### Band gap of crystals that contain indium: search for a target value

The search looks among 13 crystals that contain indium for one with a band gap of 1.107 eV, within 0.070 eV. Candidates are calculated one by one with r2SCAN+D3(BJ)+SOC in the unnamed plane-wave code. The table lists the known mean atomic mass of every candidate.

```
candidate     structure  mean atomic mass (u)
InAlN2           Pmn2_1                 42.45
InAg6Sn            Pmm2                110.09
InAlSb2          Pmn2_1                 96.33
Cs2InAgCl6        Fm-3m                 70.12
Cs2InAgBr6        Fm-3m                 96.79
InP                R-3m                 72.90
InPt3        Cu3Au type                175.01
AlInCu2SeS3          P1                 55.51
In4TeSeS2          P3m1                 91.25
AlInP2           Pmn2_1                 50.94
Cs2InAgI6         Fm-3m                124.99
GaIn3P4              Cm                 67.26
Cs2InAgF6         Fm-3m                 60.25
```

Earlier results for crystals that contain indium show that those with a higher mean atomic mass mostly have a smaller band gap. This trend guided the choice of candidates.

1. First, InAlN2 is calculated: 1.516 eV.
2. The target lies below this value, so Cs2InAgF6, at a higher mean atomic mass of 60.25 u, is calculated next: 2.680 eV.
3. Cs2InAgF6 goes against the rule of thumb and moves away from the target. Other factors than the mean atomic mass play a part, and the search goes on. Since the value is above the target, Cs2InAgI6 is chosen for its higher mean atomic mass of 124.99 u. Its result is 0.000 eV.
4. By a straight line through the two latest results, the target lies near a mean atomic mass of 98.25 u. The nearest remaining candidate is Cs2InAgBr6, with 96.79 u, which gives 0.705 eV.
5. Linear estimation places the target at a mean atomic mass near 80.71 u. Among the candidates left, InP lies nearest, at 72.90 u, and its result is 0.762 eV.
6. The target lies above this value, so GaIn3P4, at a lower mean atomic mass of 67.26 u, is calculated next: 1.155 eV.

This is the crystal that was looked for, and the search ends.